# Identifying a crystal with a given maximum zone-centre phonon frequency without LO shift among crystals of space group Pm that contain nitrogen

To determine which of 13 crystals of space group Pm that contain nitrogen has a maximum zone-centre phonon frequency without LO shift of 947.1 cm⁻¹ (tolerance 20.0 cm⁻¹), successive PET-OMat-S calculations were performed in UPET 0.3.1, one candidate at a time. For reference, the previously calculated mean nearest-neighbour distance of each candidate is given in the table.

```
candidate	mean nearest-neighbour distance (Å)
Al4SbAs2N	2.2269
ZrHf2N4	2.0549
V3Bi3N8	1.9532
CrWMo6N8	2.1367
GaInSbN	2.1894
AlGa5As5N	2.3101
HfMoN	2.1325
Ga2In2As3N	2.3300
Si3Sn3N8	1.8270
Y4Ga3BN8	1.9196
AlIn2AsN4	1.9619
ScAlGa2N4	1.9446
Ta3Nb2VN6	2.1832
```

In previous work on crystals of space group Pm that contain nitrogen, crystals with a larger mean nearest-neighbour distance were found for the most part to have a lower maximum zone-centre phonon frequency without LO shift. This observation informed the order in which candidates were examined.

The first candidate, CrWMo6N8, gave a maximum zone-centre phonon frequency without LO shift of 636.5 cm⁻¹.

Since the value was too low, AlIn2AsN4 was calculated next, its mean nearest-neighbour distance of 1.9619 Å being smaller. The result was 746.9 cm⁻¹.

To raise the value, a candidate with a smaller mean nearest-neighbour distance was selected. Si3Sn3N8, with 1.8270 Å, gave 949.6 cm⁻¹.

This crystal thus satisfies the target of 947.1 cm⁻¹ and concludes the search.